Using PET-OMat-S in UPET, I compute the minimum optical phonon frequency of one candidate after another among 12 crystals of space group Pm until one is at 56 cm⁻¹ to within 4 cm⁻¹.

I collected the bulk modulus of the candidates from earlier calculations:

```
candidate,bulk modulus (GPa)
Pd2PtWSi4,159
HfTaN,223
HfNb2WSi4,183
HfTiSiGe,137
Co3NiSi3Ge,172
ZrNiPt2Si4,142
AlGaB2N4,234
Ti3TaSi3Ge,154
PdIr3Si3Ge,183
Nb3Co3Si2GeSn,154
In2NiCu4Ag,110
AlIn2AsN2,85
```

For crystals of space group Pm, earlier results suggest that when the bulk modulus is higher, the minimum optical phonon frequency is mostly higher as well. That guides my next pick.

First run: PdIr3Si3Ge, with a minimum optical phonon frequency of 77 cm⁻¹. To bring the value down I chose Pd2PtWSi4, whose bulk modulus of 159 GPa is lower. Its result is 80 cm⁻¹. Against the rule of thumb, Pd2PtWSi4 took the result further from the target, which shows the bulk modulus is not all that matters. To bring the value down I chose HfTiSiGe, whose bulk modulus of 137 GPa is lower. Its result is 105 cm⁻¹. The rule of thumb fails for HfTiSiGe: the result moved away from the target. There is more to it than the bulk modulus. To bring the value down I chose AlIn2AsN2, whose bulk modulus of 85 GPa is lower. Its result is 41 cm⁻¹. A straight line through the last two results puts the target at a bulk modulus of about 97 GPa. Among those left, In2NiCu4Ag comes nearest (110 GPa), and it gives 54 cm⁻¹. That matches 56 cm⁻¹ within tolerance, so I have my crystal.